## Finding the strain along [110] under uniaxial stress that gives AlAs (zinc blende) the wanted isotopically pure lattice thermal conductivity at 300 K

For AlAs (zinc blende), we want the strain along [110] under uniaxial stress at which its isotopically pure lattice thermal conductivity at 300 K equals 63.77 W/(m K) within 0.04 W/(m K). Runs with PET-OMAD-S in UPET settle this. Only the settings -3.6, -2.4, -1.2 and 0 % were available for the calculations.

The search begins at 0 %, with a result of 64.51 W/(m K).

Because the starting setting was already at the edge of the range, a result that is too high leaves the search with only one direction to move in. Trying -1.2 % next gives 63.90 W/(m K).

The direction was right, the step too small. At -2.4 %, further on, the result is 63.80 W/(m K).

With this result inside the tolerance, we can stop the search.

Below is the full list of runs from this part of the work, in chronological order.

| strain (%) | lattice thermal conductivity at 300 K, single isotopes (W/(m K)) |
|---|---|
| 0 | 64.51 |
| -1.2 | 63.90 |
| -2.4 | 63.80 |